Aim: find which of 13 crystals of space group Pmm2 has a shear modulus of 51.02 GPa, within 1.00 GPa. The shear modulus is calculated with EAM in LAMMPS 22 Jul 2025, one candidate at a time.

Known values of volume per atom from earlier calculations are given in the table for each candidate.

| candidate | volume per atom (Å³) |
|---|---|
| Fe2Ni2PdPt3 | 12.8 |
| NiCu7Ag2Pt2 | 12.9 |
| Ni6PdPt | 11.7 |
| FeCoPt2 | 12.9 |
| Fe2CoNi3Pd2 | 12.2 |
| Co2NiCuPt2 | 12.1 |
| TiCu6W | 13.3 |
| CoNiPt2 | 12.8 |
| Co3Ni2Pt3 | 12.2 |
| Co4Ni3Cu5 | 11.4 |
| CoCuAg2 | 14.6 |
| Ni2PdPt | 12.7 |
| FeCo2Ni | 11.2 |

Among crystals of space group Pmm2, a larger volume per atom mostly goes with a lower shear modulus, according to earlier results. We use this to choose the next candidate.

TiCu6W is calculated first. The shear modulus is 37.32 GPa. The last result is too low, so the search moves to a smaller volume per atom. Co2NiCuPt2 (12.1 Å³) gives 54.32 GPa. Above the target. Next candidate: Fe2CoNi3Pd2, with a larger volume per atom of 12.2 Å³. Result: 51.54 GPa. This is the crystal we were looking for. No further candidate is needed.